The task was to find which of 10 films with (110) faces had an ionisation energy of 5.811 eV, within 0.100 eV. The ionisation energy was calculated with WC in SIESTA 5.4.2 for one candidate at a time.

The table below gives the mean nearest-neighbour distance for each candidate, taken from calculations made earlier.

| candidate | crystal structure | film | mean nearest-neighbour distance (Å) |
|---|---|---|---|
| CuInS2(110) | I-42d | 3.9 Å | 2.310 |
| LiZnP(110) | half-Heusler | 14.2 Å | 2.444 |
| GaAs(110) | zinc blende | 12.1 Å | 2.458 |
| LiAgF2(110) | Pmn2_1 | 8.5 Å | 1.939 |
| ScInN2(110) | P4/mmm | 9.1 Å | 2.222 |
| ZnF2(110) | rutile | 10.0 Å | 1.992 |
| K2IBr(110) | P4/mmm | 5.9 Å | 3.365 |
| BaCdTe2(110) | – | 10 Å, Cd at the surface | 3.077 |
| BaSrTe2(110) | – | 10 Å, Sr at the surface | 3.272 |
| CdO(110) | – | 9 Å, Cd at the surface | 2.149 |

We used a trend seen in earlier results for films with (110) faces: a larger mean nearest-neighbour distance mostly went with a lower ionisation energy.

The search began with GaAs(110). Its ionisation energy was calculated as 4.849 eV.

Because the last result was too low, CdO(110), with a smaller mean nearest-neighbour distance of 2.149 Å, was calculated next and gave 5.760 eV.

This was the crystal in question, found after two runs.